Calculations with PET-OMAD-S in UPET 0.3.1 are used to find the pressure at which the density of Al2B2SbN3 (Amm2) equals 3.78 g/cm³ within 0.03 g/cm³. Only the settings 0, 2, 4, 6 and 8 GPa are available for calculation, and no values in between can be run.

A first run at 6 GPa yields 3.85 g/cm³. It is known that pressure raises the density. Because the current value is too high, the next run used 4 GPa and obtained 3.72 g/cm³. No available setting meets the tolerance. The target of 3.78 g/cm³ falls between the results of the adjacent settings 4 GPa and 6 GPa, with 4 GPa the closer at 3.72 g/cm³. By linear interpolation the target would be reached at about 4.9 GPa.